**Computational screening of crystals that contain platinum by density**

One at a time, 10 crystals that contain platinum are calculated with PET-OMAD-S in UPET until one gives a density of 4.9 g/cm³ within 0.3 g/cm³. Each candidate's mean atomic mass, available beforehand, is tabulated below.

```
candidate    structure  mean atomic mass (u)
Ti2NiPtGe2       P-4m2                 82.46
La2Hg3Pt3         Amm2                183.10
Ta2PtRu         I4/mmm                164.51
Nb3Pt            Pm-3n                118.45
Ti3PtGe4            Pm                 78.65
Sc2GaPt8Sb         R3m                153.50
PtMo              Pmma                145.52
Na2PtS2           Immm                 61.04
HfPtSiP         P4/nmm                108.16
Pt2Ru2Si3Ge         Pm                 93.65
```

Within crystals that contain platinum, previous results link a higher mean atomic mass mostly to a higher density. The next candidate is chosen with this in mind.

The calculation for Ta2PtRu comes first and returns 17.4 g/cm³. A lower mean atomic mass is needed, and Na2PtS2 (61.04 u) is calculated next, returning 5.1 g/cm³. This identifies the crystal sought, which concludes the search.